We look for the thickness of a film with (100) faces that brings the ionisation energy of YSc2InN4 (I-4m2) to 3.627 eV (tolerance 0.008 eV), calculating with PBEsol in GPAW. The calculations can be run at 4.6, 6.9, 9.3 and 11.6 Å and at no other settings.

At 11.6 Å, the calculation gives 3.778 eV. 9.3 Å is tried next and gives 3.775 eV. It was the only direction left, because the first run used an extreme setting and its value was too high.

The change was in the right direction but too small. A run at 6.9 Å yields 3.770 eV. The direction was right, the step too short. At 4.6 Å, further on, the result is 3.622 eV. This is within the tolerance, so the search ends.

The runs discussed on this page are summarised in the table below, in the order they were made.

```
thickness (Å)  ionisation energy (eV)
11.6                            3.778
9.3                             3.775
6.9                             3.770
4.6                             3.622
```